## Search over the biaxial strain in its plane for a target band gap in Bi2Se3 (single layer)

Objective: the biaxial strain in its plane at which Bi2Se3 (single layer) has a band gap of 0.881 eV, to within 0.010 eV. Method: PBEsol as implemented in GPAW. Calculations are available only at the following settings: 0, +0.8, +1.6 and +3.2 %.

Starting at 0 %, the calculation returns 1.086 eV. With the first result, obtained at the end of the range, exceeding the target, the remaining candidates all lie on one side. +0.8 % follows and yields 1.041 eV.

The linear estimate is +3.64 %. The nearest setting, +3.2 %, is calculated next and gives 0.881 eV. The target of 0.881 eV is thus reached within tolerance after three runs.